Calculations with PBE in VASP 6.6.1 are used to find a suitable biaxial strain in the (0001) plane for ScMnIn2Ni4 (R-3m). The target is a maximum atomic spin moment of 3.65 μB. The tolerance is 0.01 μB. Calculations are restricted to the settings -1.5, -0.75, 0, +0.75 and +1.5 %.

The starting setting is -0.75 %. The calculated value there is 3.58 μB.

This value is too low. A single run does not show which direction raises it. A second run is therefore made at -1.5 %. It gives 3.56 μB.

The linear estimate through the two latest points is +1.87 %. Rounded to an available setting, this is +1.5 %. The calculation there gives 3.65 μB.

This meets the tolerance. The workflow ends the search.

The table below lists all runs described above, in the order in which they were made.

| strain (%) | max. spin moment of an atom (μB) |
|---|---|
| -0.75 | 3.58 |
| -1.5 | 3.56 |
| 1.5 | 3.65 |